## Search among crystals of space group R3m by mean nearest-neighbour distance

Among 9 crystals of space group R3m, a crystal with a mean nearest-neighbour distance of 2.500 Å within 0.030 Å is sought. The mean nearest-neighbour distance is calculated for one candidate at a time, with PBE in CP2K 2026.2.

Values of mean atomic mass, already known, are tabulated for the candidates below.

```
candidate	mean atomic mass (u)
GaAlN2	31.18
TiV3O6	29.67
TaNbSiC	78.49
ZnPbS2	84.17
AlGaIn2As3N	70.64
Zn7Se2S5	55.42
HfZnP2	76.45
ZrAlIn2BO6	41.33
Al4GaAs5	55.23
```

The choice is guided by earlier results for crystals of space group R3m, in which a higher mean atomic mass mostly came with a larger mean nearest-neighbour distance.

Calculation of the first candidate, ZrAlIn2BO6, yields 1.831 Å.

With the result too low, ZnPbS2 is calculated next, as its mean atomic mass of 84.17 u is higher. The value obtained is 2.497 Å.

This result is close enough to 2.500 Å, and the crystal is taken as the one sought. In total, two runs were made.